Using UPET and PET-OMat-S, we sought the pressure at which the lattice parameter c of Sn9Pb (C2) comes to 6.2596 Å, with a tolerance of 0.0080 Å. The calculations are limited to 0, 1, 2 and 4 GPa.

First result: 6.4247 Å, at 0 GPa. The value so far is too high. Since pressure usually shortens the lattice parameters, the next setting is 1 GPa, which gives 6.3723 Å.

From a straight line through the last two runs, the estimate is 3.2 GPa. The run at 4 GPa, nearest to it, gives 6.2548 Å. The target, 6.2596 Å, is met within tolerance, and the search ends.